Shear strain between [100] and [001] required for a target mean nearest-neighbour distance of GeO2 (rutile)

Calculations with PBEsol in VASP determine the shear strain between [100] and [001] at which the mean nearest-neighbour distance of GeO2 (rutile) comes to 1.8530 Å, within 0.0020 Å. Runs can be performed at 0, +2.25, +4.5 and +6.75 % and at no other setting.

Starting at 0 % gives 1.8854 Å. With the first run at an extreme setting giving too high a value, the search can continue on one side only. It continues with +4.5 %, which gives 1.8631 Å. A linear estimate from the last two runs puts the target near +6.5 %. The closest setting available is +6.75 %, which gives 1.8526 Å. The result is within the tolerance, so the search stops here, after three runs.